# Finding a wanted mean nearest-neighbour distance among crystals that contain magnesium

Among 12 crystals that contain magnesium, we look for a mean nearest-neighbour distance of 2.6324 Å, with a tolerance of 0.0300 Å. The mean nearest-neighbour distance is calculated with MACE-MPA-0 in MACE, one crystal after another.

Below, each candidate is shown with its mean atomic mass, which is known beforehand.

```
candidate   structure  mean atomic mass (u)
MgAl4CdS8       F-43m                  35.8
Mg4Se3S            Cc                  45.8
MgZnTeSe          R3m                  74.1
MgSnO3            R3c                  38.2
LaMgScO4       P4/nmm                  38.9
RbMg2AsSe       I-4m2                  57.6
MgTi2O5          Pmmn                  25.0
MgRuO3            R3c                  34.7
Mg2ZnGeO4        P4mm                  31.3
Mg8Si2GeSn     I4/mmm                  36.8
Mg3ZnO4           R3m                  25.3
MgF2         P4_2/mnm                  20.8
```

The choice is guided by a trend seen in earlier results for crystals that contain magnesium: a higher mean atomic mass mostly means a larger mean nearest-neighbour distance. We start with LaMgScO4, which gives 2.0314 Å. The result is below the target. Next is MgZnTeSe, with a higher mean atomic mass of 74.1 u, which gives 2.6180 Å. The search ends here, since this crystal is the one sought.